We ask at which share of Hf replaced by Nb the longitudinal speed of sound of HfC (rock salt) reaches 7.3 km/s, within 0.1 km/s, and answer this with calculations using PBEsol in Quantum ESPRESSO. Runs are available at 0, 25, 50 and 75 % and at no other settings.

The search starts at 0 %, where the result is 6.3 km/s.

Because the opening run already sits at the end of the range and falls short of the target, the search can only continue in one direction. The next run uses 50 % and yields 7.3 km/s. With this result inside the tolerance, the search concludes.